To find which of 11 crystals of space group Immm reached a bulk modulus of 239.0 GPa, within 4.0 GPa, candidates were calculated singly with SevenNet-l3i5 in SevenNet 0.13.0. Earlier calculations had already given the mean nearest-neighbour distance of each candidate, as listed below.

```
candidate      mean nearest-neighbour distance (Å)
Nb3CrO8                                      2.021
Al6NiRh2Ru3                                  2.574
Mg5Zn2O7                                     2.131
ZrHf2Si4SnO16                                1.860
TiSiSn2O8                                    1.891
Si3GeO8                                      1.787
WSi3O8                                       1.824
Hf3V2N5                                      2.164
Ca2Hf4ZnSnO12                                2.134
Sr2PdSe3                                     2.701
Fe4Ni3                                       2.503
```

Among crystals of space group Immm, a larger mean nearest-neighbour distance had mostly gone together with a lower bulk modulus in earlier results. The search made use of this.

Si3GeO8 was calculated first. Its bulk modulus came to 258.2 GPa. The value was too high, pointing to a larger mean nearest-neighbour distance. The next candidate, TiSiSn2O8 with 1.891 Å, gave 198.1 GPa. Joining the last two results with a straight line suggested a mean nearest-neighbour distance near 1.820 Å. WSi3O8, at 1.824 Å, was the nearest remaining choice and gave 241.2 GPa. This was the crystal in question, since its value lay within the tolerance of the target.